The biaxial strain in the (010) plane at which AlInO3 (Imma) reaches a target band gap

For AlInO3 (Imma), the biaxial strain in the (010) plane is to be found at which the band gap comes to 2.98 eV ± 0.02 eV. Each setting is calculated with HSE06@PBE in GPAW. Structural relaxation was not part of these runs. It had been done before, with PBE. Within this protocol, a run can be made at each of -2, -1, 0, +1 and +2 %, and at no setting outside this list.

We begin at 0 %, which yields 3.18 eV. This is too high. One run does not show which way to move, so a second run is made at +2 %. It gives 2.97 eV. This value satisfies the tolerance, so the protocol stops at this point.